We are looking among 12 crystals of space group Pmmm for one with a maximum zone-centre phonon frequency without LO shift of 1108 cm⁻¹, give or take 50 cm⁻¹. Each candidate is calculated separately with PBEsol in GPAW.

Here is the mean nearest-neighbour distance of each candidate, as found in earlier calculations.

| candidate | mean nearest-neighbour distance (Å) |
|---|---|
| ScCrH2 | 1.8133 |
| Ru3W | 2.6710 |
| LiInS2 | 2.5257 |
| NaLi3H4 | 2.0482 |
| CsGeI2Br | 3.0850 |
| Ti2ZnSi | 2.7069 |
| TiTaW2 | 2.7452 |
| TaW2Mo | 2.7433 |
| Ti2HgSn | 2.9341 |
| CdPb3Te3Se | 3.0518 |
| TiVGe2 | 2.5643 |
| ZrTiH2 | 1.9042 |

For crystals of space group Pmmm, earlier results point to a pattern: when the mean nearest-neighbour distance is larger, the maximum zone-centre phonon frequency without LO shift is mostly lower. We choose candidates with that in mind. The first calculation, for Ru3W, gives a maximum zone-centre phonon frequency without LO shift of 206 cm⁻¹. Since that is too low, we choose ZrTiH2, with a smaller mean nearest-neighbour distance of 1.9042 Å, and obtain 1403 cm⁻¹. From the last two results, a straight line gives a mean nearest-neighbour distance of about 2.0932 Å. Closest among the rest is NaLi3H4 at 2.0482 Å, which gives 1135 cm⁻¹. That is close enough to 1108 cm⁻¹. This crystal is the answer, and the search took three runs.